For GeSnN2 (Ima2), what biaxial strain in the (001) plane gives a band gap of 1.83 eV within 0.01 eV? Calculations with PBE0@PBE, done in GPAW, will tell us. The structures themselves come from an earlier relaxation with r2SCAN, not from the method used for the properties. The available settings are -2.25, -1.5, -0.75 and 0 %. Any answer therefore has to be one of these values.

The first run, at 0 %, gives 1.88 eV.

With the starting setting at one extreme and its result too high, the remaining options all lay in one direction. Following that direction, -0.75 % was run next and gave 1.83 eV.

This meets the target within the tolerance, and the search stops here. All together, two runs were made.